Finding a crystal with a set minimum direct gap among crystals of space group Pna2_1

The question for this entry: which of 9 crystals of space group Pna2_1 has a minimum direct gap of 2.84 eV, within 0.20 eV? We calculate the minimum direct gap with LDA in GPAW 26.7.0, one candidate at a time. Before these calculations, all structures had been relaxed with PBEsol. We have the mean atomic mass for all candidates in hand. Here it is.

| candidate | mean atomic mass (u) |
|---|---|
| ZnSiN2 | 30 |
| ZnGeN2 | 42 |
| LiAlO2 | 16 |
| NaGaO2 | 31 |
| BeSiN2 | 16 |
| MgSnN2 | 43 |
| ZnSnN2 | 53 |
| LiGaO2 | 27 |
| GaCuO2 | 41 |

Among crystals of space group Pna2_1, a higher mean atomic mass mostly goes with a smaller minimum direct gap, according to earlier results. This tells us where to look first. First up is ZnGeN2, with a result of 1.95 eV. Below target, so we go to NaGaO2, whose mean atomic mass is lower at 31 u. Result: 2.95 eV. That is within the tolerance, so this is the crystal we were looking for.